Target: a volume per atom of 18.873 Å³, within 0.800 Å³. The candidates are 14 crystals of space group R3m. Their volume per atom is calculated one by one with r2SCAN in the unnamed plane-wave code. The mean atomic mass of every candidate is already known. It is listed below.

```
candidate    mean atomic mass (u)
AlGa2In2Sb5                 100.5
MgGaInSe4                    75.0
TiWC                         81.2
AgSbS2                       73.4
GaAl3As4                     56.3
In2B2SbAsN2                  59.5
MgGaInO4                     39.0
Al2In3Sb5                   100.7
In4CdAs4O                    88.7
ZrHf2NbO8                    55.8
Ba3TaNbO8                    62.6
TiSnPb2O6                    67.7
SiGe                         50.4
YSc2InN4                     43.7
```

The candidates are crystals of space group R3m. For such crystals of space group R3m, earlier results link a higher mean atomic mass with a larger volume per atom in most cases. The choice relies on this link.

A first calculation for AlGa2In2Sb5 gives 31.508 Å³.

This lies above the target. The search moves to a lower mean atomic mass. The candidate is TiSnPb2O6 (67.7 u), and it gives 13.062 Å³.

A linear estimate from the last two results points to a mean atomic mass near 78.0 u. The closest candidate left is MgGaInSe4, with 75.0 u. Its result is 25.906 Å³.

Drawn straight through the last two results, the line meets the target near 71.0 u in mean atomic mass. AgSbS2 comes nearest of the rest, at 73.4 u. The value is 23.647 Å³.

No crystal was found. By the guiding rule, the mean atomic mass should lie between 67.7 u and 73.4 u. None of the remaining candidates has a mean atomic mass in that window. The nearest value was 23.647 Å³, for AgSbS2. The target was 18.873 Å³.